Reaching a chosen volume per atom in HfAlWC (P-6m2) by adjusting the pressure

Using VASP at the PBEsol level, we search for the pressure that brings the volume per atom of HfAlWC (P-6m2) to 13.865 Å³ within 0.030 Å³. Runs are available at 0, 2, 4 and 8 GPa and at no intermediate values.

We start at 4 GPa and obtain 14.155 Å³.

At this stage the result is too high. It is known that pressure lowers the volume per atom. The search therefore moves to 8 GPa, which yields 13.885 Å³. This lies within the tolerance of the target, so the search ends after two runs.